Among 12 crystals that contain nickel, we look for one with a longitudinal speed of sound of 4.0 km/s ± 0.1 km/s. Candidates are calculated one by one with r2SCAN in VASP.

The volume per atom of each candidate is known from earlier calculations and listed below.

\begin{tabular}{lrr}
\hline
candidate & structure & volume per atom (Å³) \\
\hline
NiIr & P4/mmm & 12.46 \\
Ni3Si & Cu3Au type & 10.41 \\
NiB & Cmcm & 7.90 \\
NiPd2Sn & P4/mmm & 15.01 \\
KNiF3 & cubic perovskite & 12.88 \\
K2NiAs2 & Cmcm & 26.39 \\
Mg3Ni & Cu3Au type & 17.31 \\
VNi4Mo & Pmmm & 11.61 \\
NiSi2 & fluorite & 12.99 \\
MgNi2Sb & Heusler & 14.26 \\
NiAg3 & Cu3Au type & 15.53 \\
MnNi3 & Cu3Au type & 11.20 \\
\hline
\end{tabular}

The choice uses a trend from earlier results for crystals that contain nickel: where the volume per atom is larger, the longitudinal speed of sound is mostly lower.

Ni3Si is calculated first and gives 6.9 km/s. Since the value is too high, the next candidate has a larger volume per atom: K2NiAs2, with 26.39 Å³. Result: 3.5 km/s. Since the value is too low, the next candidate has a smaller volume per atom: NiAg3, with 15.53 Å³. Result: 4.0 km/s. The search is over: this is the crystal sought. Total: three runs.